Candidates: 8 crystals of space group C2/m. Wanted: a minimum direct gap of 0.9 eV, tolerance 0.1 eV. The minimum direct gap is computed candidate by candidate with LDA in VASP. Before these calculations, the geometries were relaxed with rVV10. The mean atomic mass is already known for every candidate:

<table>
<tr><th>candidate</th><th>mean atomic mass (u)</th></tr>
<tr><td>GeP</td><td>51.80</td></tr>
<tr><td>AlB3N4</td><td>14.43</td></tr>
<tr><td>ZrPtS4</td><td>69.09</td></tr>
<tr><td>AlB2N3</td><td>15.10</td></tr>
<tr><td>WMoTe4</td><td>131.70</td></tr>
<tr><td>W2TeSe3</td><td>122.03</td></tr>
<tr><td>AlBN2</td><td>16.45</td></tr>
<tr><td>SiP</td><td>29.53</td></tr>
</table>

The search relies on earlier results for crystals of space group C2/m. In these, the minimum direct gap is mostly smaller where the mean atomic mass is higher.

1. Candidate 1 is GeP. The calculated minimum direct gap is 0.4 eV.
2. That is too low. Next comes a crystal with a lower mean atomic mass: SiP, at 29.53 u. It gives 0.9 eV.

The target was 0.9 eV. This crystal meets it. No further candidates are needed.